In-plane stress of BaTaO3 (cubic perovskite) as a function of biaxial strain in the (111) plane

Target: an in-plane stress of 6.02 GPa ± 0.60 GPa for BaTaO3 (cubic perovskite). Parameter varied: biaxial strain in the (111) plane. Method: LDA, VASP. Calculations can be carried out at the following settings only: -2, -1, +1 and +2 %.

Starting at -2 %, the calculation yields -6.45 GPa. The current result is too low. It is known that more stretching needs more tensile stress, so the search moves to +1 %, where the value is 3.05 GPa.

Drawing a straight line through the two latest results puts the target near +1.9 %, so the next run is at +2 %. It gives 6.07 GPa. With this result inside the tolerance, the search is concluded.